Among 15 chlorine-doped crystals, one with a change in volume per atom of 8.043 %, within 0.400 %, is sought. Calculations use PBE in CP2K, for one candidate at a time. Earlier calculations provide the distance to the site's neighbours for each candidate, as listed in the table.

| candidate | crystal structure | defect | mean distance to neighbours (Å) |
|---|---|---|---|
| SnPb2Se3 | P-3m1 | Cl-doped, cell of 24 atoms | 3.185 |
| LuY2ScO6 | P3m1 | Cl-doped, cell of 30 atoms | 2.862 |
| ZnCdSeS | Pmm2 | Cl-doped, cell of 32 atoms | 2.776 |
| Hf2S | P6_3/mmc | Cl-doped, cell of 24 atoms | 2.721 |
| RbSn2AsBr2 | P-6m2 | Cl-doped, cell of 24 atoms | 3.306 |
| HfTiN2 | P4/mmm | Cl-doped, +2% biaxial strain in the (001) plane, cell of 32 atoms | 2.439 |
| Pb3SeS2 | I4/mmm | Cl-doped, cell of 30 atoms | 3.208 |
| PbSbS2Br | C2/m | Cl-doped, cell of 30 atoms | 3.030 |
| Sr3PbO | Pm-3m | Cl-doped, cell of 35 atoms | 2.904 |
| SnPbSeS | Pmm2 | Cl-doped, cell of 32 atoms | 3.142 |
| SnSiO4 | Cmmm | Cl-doped, cell of 24 atoms | 2.178 |
| Bi2SeO2 | I4/mmm | Cl-doped, cell of 25 atoms | 3.625 |
| SiGeO4 | C2 | Cl-doped, cell of 36 atoms | 2.254 |
| PbS | I4/mmm | Cl-doped, −0.5% biaxial strain in the (001) plane, cell of 32 atoms | 3.117 |
| Pb3TeS2 | P-3m1 | Cl-doped, cell of 24 atoms | 3.252 |

Among chlorine-doped crystals, earlier results link a larger distance to the site's neighbours to a smaller change in volume per atom in most cases. This guides the search.

For Cl-doped Pb3SeS2, the first candidate, the change in volume per atom is 1.174 %. This is too low. So a crystal with a smaller distance to the site's neighbours is next: Cl-doped HfTiN2, with a distance to the site's neighbours of 2.439 Å. It gives 1.168 %. This result goes the wrong way. By the rule of thumb, Cl-doped HfTiN2 should have come closer. Clearly the distance to the site's neighbours is not the only factor. The search continues. Since the result is too low, Cl-doped SnSiO4 comes next. Its distance to the site's neighbours of 2.178 Å is smaller. The calculation gives 8.079 %. This is the crystal that was looked for. The search took three runs.